## Finding a wanted longitudinal speed of sound among crystals of space group Pm

I have 16 crystals of space group Pm to choose from and want one with a longitudinal speed of sound of 7.916 km/s, within 0.200 km/s. The longitudinal speed of sound is calculated with MACE-MPA-0 in MACE, candidate by candidate. Earlier calculations give the mean nearest-neighbour distance of each candidate, listed in the table below.

| candidate | mean nearest-neighbour distance (Å) |
|---|---|
| YScInN3 | 2.31 |
| Fe3NiCuPt | 2.55 |
| Zn3Ag3GeSn | 2.78 |
| Zr3Nb2Cr3N8 | 2.14 |
| MgZnGa2In2O8 | 2.01 |
| CoNi3Si2Ge2 | 2.32 |
| NiPd3Pt2Ge3 | 2.46 |
| YScAlN3 | 2.14 |
| CoPtSi | 2.31 |
| MgHfFe2Re2 | 2.64 |
| Al4Te2SeS | 2.48 |
| HfSi5N8 | 1.76 |
| Mn2Cu4SiGeS8 | 2.26 |
| Nb7NiSi8 | 2.46 |
| PtRu3Si3Ge | 2.45 |
| Sc3Al3Ga2N8 | 1.95 |

For crystals of space group Pm, earlier results suggest that the longitudinal speed of sound is mostly lower where the mean nearest-neighbour distance is larger. I let this guide the search. First I calculate CoPtSi, which gives 4.857 km/s. The value falls short of the target, so I move to HfSi5N8, whose mean nearest-neighbour distance of 1.76 Å is smaller. The calculation gives 8.291 km/s. The result lies above the target. Next I take Sc3Al3Ga2N8, with a larger mean nearest-neighbour distance of 1.95 Å, and obtain 7.834 km/s. This crystal meets the requirement, so no further candidates need to be checked.